### Search over thickness of a film with (11-20) faces for a chosen minimum direct gap of MgTe (wurtzite)

Calculations with PBEsol in Quantum ESPRESSO are used to find the thickness of a film with (11-20) faces at which MgTe (wurtzite) has a minimum direct gap of 3.031 eV, within 0.020 eV. Runs are available only at the following settings: 4.6, 6.8, 9.1 and 11.4 Å.

At 11.4 Å, the first run yields 2.622 eV. With the first run at an end of the range and its value too low, only one direction is left to explore. The workflow continues with 6.8 Å: 2.710 eV. The direction was right, the step too small. Continuing to 4.6 Å gives 3.044 eV. With this result inside the tolerance, the workflow finishes after three runs.